Search among 14 crystals that contain aluminium for a maximum zone-centre phonon frequency without LO shift of 388.05 cm⁻¹, within 20.00 cm⁻¹. Each candidate is calculated separately with MACE-MPA-0, using MACE. The mean atomic mass is already known for each candidate and is listed below.

```
candidate	structure	mean atomic mass (u)
Al3InS6	Cm	39
AlH3	R-3c	8
LaAl2BiO6	R32	50
Al2Mo2CN3	P3m1	37
NbAlN2	P-3m1	37
Al3NiCu2	P-3m1	44
AlGa2InSb4	Cm	96
Al2Ga4SbP5	Cm	51
MnAlCo2	Heusler	50
Eu2ZnAl3	R-3m	75
Al2In4Sb3As3	C2	92
Mn4AlGaC2	P-6m2	43
AlCu2Mo	F-43m	63
Y3AlO	Pm-3m	62
```

Within crystals that contain aluminium, earlier results show that candidates with a higher mean atomic mass mostly have a lower maximum zone-centre phonon frequency without LO shift. The next candidate is chosen accordingly.

1. The search begins with AlCu2Mo, which gives 311.84 cm⁻¹.
2. Too low, so a lower mean atomic mass is chosen: Y3AlO, at 62 u. Result: 357.89 cm⁻¹.
3. To raise the result, Al2Ga4SbP5 is taken next, with a lower mean atomic mass of 51 u. It gives 420.23 cm⁻¹.

The search ends without a match. From the results so far and the rule that guided the search, the wanted crystal should have a mean atomic mass between 51 u and 62 u, but none of the untried candidates falls in that interval. The closest result was that of Y3AlO, at 357.89 cm⁻¹.